The aim is to find the biaxial strain in the (100) plane at which the density of Ti2Mo2CN (I-4m2) equals 6.94 g/cm³ to within 0.02 g/cm³. Calculations were performed with PET-OMAD-S in UPET 0.3.1. Calculations are available only at -1.2, 0, +1.2 and +2.4 %.

The search starts at -1.2 %, with a result of 7.17 g/cm³.

The value obtained so far is too high, and stretching a crystal usually lowers its density. The search therefore moved to +1.2 %, where the result is 6.93 g/cm³.

This value lies within the tolerance of the target, and the search stops here.

Interpolation between the runs places exactly 6.94 g/cm³ at about +1.10 %.